# Which of the crystals of three elements has the wanted longitudinal speed of sound

This search looks among 11 crystals of three elements for one with a longitudinal speed of sound of 5.255 km/s, within 0.090 km/s. Candidates are calculated one by one with LDA in Quantum ESPRESSO.

The mean atomic mass is known for all candidates. It is listed below.

\begin{tabular}{lrr}
\hline
candidate & structure & mean atomic mass (u) \\
\hline
LiSbTe2 & R-3m & 96 \\
BeHgS2 & R3m & 68 \\
GaInO3 & R3c & 47 \\
BaTaO3 & cubic perovskite & 73 \\
InCuO2 & P6\_3/mmc & 53 \\
Be2TeSe & I-42d & 56 \\
Hf3TiB8 & P6/mmm & 56 \\
ScInN2 & P-4m2 & 47 \\
GaInO3 & P6\_3/mmc & 47 \\
ScAlCu2 & Heusler & 50 \\
Y4As3P & Pm-3m & 76 \\
\hline
\end{tabular}

We choose candidates using a trend in earlier results for crystals of three elements. In these, the longitudinal speed of sound is mostly lower when the mean atomic mass is higher. The search begins with GaInO3 (R3c). Its longitudinal speed of sound is 6.447 km/s. Since the value is too high, we move to a higher mean atomic mass. The candidate is Be2TeSe (56 u), which gives 5.300 km/s. The value fits the target within the tolerance. The search ends after two runs.